The task is to find, among 12 crystals that contain zirconium, a crystal with a Debye temperature of 515.7 K, give or take 10.0 K. Calculations with PET-OMat-S, carried out in UPET 0.3.1, are made for one candidate after another. Each candidate's mean atomic mass, known beforehand, appears in the table that follows.

\begin{tabular}{lr}
\hline
candidate & mean atomic mass (u) \\
\hline
Zr3Hf5S4 (Cm) & 107.9 \\
ZrHfMoN3 (P-3m1) & 67.9 \\
ScZrInC (P-6m2) & 65.8 \\
ZrHfAlN3 (P3m1) & 56.5 \\
ZrHfNbN3 (P-3m1) & 67.4 \\
ZrTi2TaSi6Ge2 (C2) & 56.8 \\
Zr3Hf2N5 (I4/mmm) & 70.1 \\
Zr3TiN4 (Pm-3m) & 47.2 \\
Zr2HfVN4 (Pmm2) & 58.5 \\
ZrSi2N3 (P-3m1) & 31.6 \\
ZrVN2 (P4/mmm) & 42.5 \\
ZrTa3Si3Ge (Pm) & 98.9 \\
\hline
\end{tabular}

Since earlier results for crystals that contain zirconium show that a higher mean atomic mass mostly goes with a lower Debye temperature, the mean atomic mass of each candidate serves as a guide in choosing which one to try.

The first candidate is Zr3TiN4, and its Debye temperature comes out as 642.2 K.

Being above the target, the result points toward a higher mean atomic mass, so we calculate ZrHfNbN3 (67.4 u) and find 522.3 K.

With that, the search is over, since this crystal matches the target within the tolerance after two runs.